Among crystals of space group C2/m, a crystal with the wanted density

We search 12 crystals of space group C2/m for a density of 8.6 g/cm³, within 0.2 g/cm³, and calculate the density for one candidate at a time with PBE in SIESTA 5.4.2. Each candidate comes with a known mean atomic mass, listed in the table below.

| candidate | mean atomic mass (u) |
|---|---|
| Cu7AgO4 | 51.4 |
| LaTaPb2O6 | 83.0 |
| Zr2Ta2ReW | 152.4 |
| Ca2TiPtO6 | 41.9 |
| KYAg8 | 99.1 |
| Ga2In2SiO8 | 40.4 |
| ZrTaCo4Si4 | 62.0 |
| Al4Ir3 | 97.8 |
| V2Cd2O7 | 39.9 |
| ScGaO3 | 32.5 |
| ScAlN2 | 25.0 |
| AlAuS2 | 72.0 |

Among crystals of space group C2/m, a higher mean atomic mass mostly goes with a higher density, according to earlier results. This guides which candidate I pick next.

Our first calculation treats Ca2TiPtO6 and gives a density of 6.0 g/cm³. With the result below the target, we turn to a higher mean atomic mass. The candidate LaTaPb2O6 has a mean atomic mass of 83.0 u and gives 8.6 g/cm³. The result for LaTaPb2O6, 8.6 g/cm³, meets the target, and we stop after two runs.